Sc2In (P6_3/mmc): the biaxial strain in the (10-10) plane is sought at which the volume per atom equals 22.54 Å³ within 0.07 Å³. Runs use r2SCAN in VASP 6.6.1. The available settings are limited to -3.6, -2.4, -1.2 and 0 %.

Run 1 at 0 % yields 23.10 Å³. The last result was too high. Given that stretching a crystal usually gives it more volume, −1.2 % is chosen next. It yields 22.75 Å³. From a straight line through the two latest results, the target is expected near −1.9 %. At −2.4 %, the nearest setting available, the result is 22.41 Å³. Settings −2.4 % and −1.2 % are neighbours, and the target 22.54 Å³ falls between their results. Both lie outside the tolerance, so no setting is accepted. −2.4 % comes closest, with 22.41 Å³. By linear interpolation the target corresponds to roughly −1.9 %.